We look for a Debye temperature of 756 K, within 20 K, among 16 crystals of three elements. The candidates are calculated one after the other with r2SCAN, run in VASP. The mean nearest-neighbour distance of each candidate has been calculated before. These results are collected below.

```
candidate                  mean nearest-neighbour distance (Å)
BaNbO3 (cubic perovskite)                                 2.24
Mg2TeS (I-42d)                                            2.55
Sc5InN6 (P4/mmm)                                          2.24
In2CdS4 (I-4)                                             2.49
GaAlN2 (Cm)                                               1.90
Cd2TeSe (P3m1)                                            2.71
HfTi3N4 (Pm-3m)                                           2.16
MoPbO3 (cubic perovskite)                                 2.16
TiSnO3 (P4mm)                                             1.95
Lu3TlC (Pm-3m)                                            2.58
GaAl3N4 (Cm)                                              1.89
BaCu2S2 (I4/mmm)                                          2.57
GaAgSe2 (P-4m2)                                           2.49
Sr3BiN (Pm-3m)                                            2.83
AlIn4Sb5 (I-4m2)                                          2.79
B2SbAs (R3m)                                              2.12
```

In earlier results for crystals of three elements, crystals with a larger mean nearest-neighbour distance mostly show a lower Debye temperature. The choice of candidate follows this trend.

We start the search with Mg2TeS and obtain 259 K. Too low. To bring the value up, we move to a smaller mean nearest-neighbour distance. The next candidate is GaAlN2 with 1.90 Å, and it gives 753 K. We are now within the tolerance, so this is the crystal the search was meant to find.